Using LAMMPS 22 Jul 2025 at the EAM level, we search for the thickness of a film with (110) faces at which the mean nearest-neighbour distance of PdPt2 (I4/mmm) equals 2.6931 Å within 0.0030 Å. The set of settings at which runs were possible comprises 3.9, 5.9, 7.8 and 9.8 Å and no others.

An initial calculation at 5.9 Å yields 2.6800 Å. The first value is below the target, and a single point cannot show the trend. A run at 3.9 Å therefore follows, giving 2.6435 Å. The result departed further from the target, so 7.8 Å, on the other side, is tried next. It returns 2.6860 Å. The direction was right but the step too small. A run at 9.8 Å, further along, gives 2.6948 Å. This value lies within the tolerance, and the search therefore ends after four runs.